Our search covers 14 crystals of space group P2_1/c. The target is a band gap of 2.748 eV with a tolerance of 0.200 eV. Each step is one calculation with r2SCAN in VASP. Earlier calculations provide a useful starting point. The table lists the formation energy of every candidate.

| candidate | formation energy (eV/atom) |
|---|---|
| Cd2SiGeO6 | −1.8589 |
| Ti2SiGe | −0.7105 |
| RuAs4 | −0.2220 |
| FeAsSe | −0.2179 |
| Na3YCl6 | −2.3080 |
| ZrHfO4 | −3.8159 |
| ZnP2 | −0.3274 |
| BaZrAl2O6 | −3.3553 |
| PdIrGe2 | −0.4324 |
| RbInBr4 | −1.4414 |
| ZnCuS4 | −0.3506 |
| TaSN | −1.0390 |
| CuBO2 | −1.6915 |
| TaNbO4 | −2.8265 |

Among crystals of space group P2_1/c, a higher formation energy has mostly gone with a smaller band gap in earlier results. This helps us decide which candidate to try.

We begin with TaSN. Its band gap comes out as 0.330 eV. Too low. To bring the value up, we move to a lower formation energy. The next candidate is Na3YCl6 with −2.3080 eV/atom, and it gives 5.797 eV. Following the straight line through the last two results leads to a formation energy near −1.6003 eV/atom. The best match left is CuBO2, at −1.6915 eV/atom. Its value is 1.825 eV. From the last two points, a straight line gives a formation energy of about −1.8348 eV/atom for the target. We pick Cd2SiGeO6, whose formation energy of −1.8589 eV/atom is nearest, and obtain 2.609 eV. The result lies within the tolerance, so we have found the crystal we wanted after four runs.